### Finding a target formation energy among crystals of space group Pm-3n

Among 11 crystals of space group Pm-3n, a formation energy of 0.1752 eV/atom (tolerance 0.0300 eV/atom) is sought. Each candidate is calculated in turn with HSE06 using the unnamed code.

The table lists the mean nearest-neighbour distance of every candidate, taken from earlier calculations.

| candidate | mean nearest-neighbour distance (Å) |
|---|---|
| NiMo3 | 2.4882 |
| Nb3Rh | 2.6383 |
| Zr3Sn | 2.8956 |
| Re3Si | 2.4820 |
| Ta3Pt | 2.6572 |
| Ti3Ir | 2.5650 |
| Mo3Ge | 2.5281 |
| Nb3Ge | 2.6404 |
| Mo3Si | 2.5011 |
| Ti3Cu | 2.5619 |
| Nb3Ni | 2.6014 |

Earlier results for crystals of space group Pm-3n show that those with a larger mean nearest-neighbour distance mostly have a lower formation energy. This guides the choice. The first candidate is Mo3Si, with a calculated formation energy of −0.3400 eV/atom. The result falls short of the target. Next is a crystal with a smaller mean nearest-neighbour distance, Re3Si (2.4820 Å), which gives 0.2182 eV/atom. Since the value is above the target, a candidate with a larger mean nearest-neighbour distance follows: NiMo3, at 2.4882 Å. Result: 0.1554 eV/atom. This crystal meets the criterion, so no further candidates are checked.